This search finds the pressure for which the lattice parameter a of WMoO6 (P4/mmm) equals 3.751 Å within 0.002 Å. Calculations: PBEsol, VASP. Calculations exist for 0, 2.5, 5 and 10 GPa and for no other settings.

The first run, at 2.5 GPa, gives 3.786 Å. Because pressure usually shortens the lattice parameters, a result that is too high calls for a move toward 5 GPa. That run gives 3.774 Å. The linear estimate is about 9.8 GPa. We use 10 GPa, the nearest setting, and obtain 3.751 Å. The result meets the tolerance. We stop here.